**Finding the pressure that gives PbTiO3 (cubic perovskite) the wanted lattice parameter a**

Let's find, for PbTiO3 (cubic perovskite), the pressure at which the lattice parameter a is 3.912 Å, allowing 0.005 Å either way. The calculations are done with PBEsol in VASP 6.6.1. Our options for the calculation are 0, 4, 8, 12 and 16 GPa. Any answer has to be one of these.

The first run, at 8 GPa, gives 3.865 Å. Here is the reasoning. The value is too low, and pressure usually shortens the lattice parameters. Following that, we pick 4 GPa and get 3.889 Å. A linear estimate from the last two runs points to about 0.2 GPa. Taking the nearest available setting, 0 GPa, we get 3.915 Å. That is within the tolerance, so we stop.